Finding the pressure that gives HfRh3 (Cu3Au type) the wanted lattice parameter a

Question: which pressure brings the lattice parameter a of HfRh3 (Cu3Au type) to 3.91 Å, within 0.01 Å? We use r2SCAN calculations in VASP to find out. You can run the calculation at 0, 4, 8 and 12 GPa, but at no other setting.

At 4 GPa, the first run gives 3.89 Å. The value so far is too low. Since pressure usually shortens the lattice parameters, we move to 0 GPa. It gives 3.91 Å. This lies within the tolerance. The search took two runs.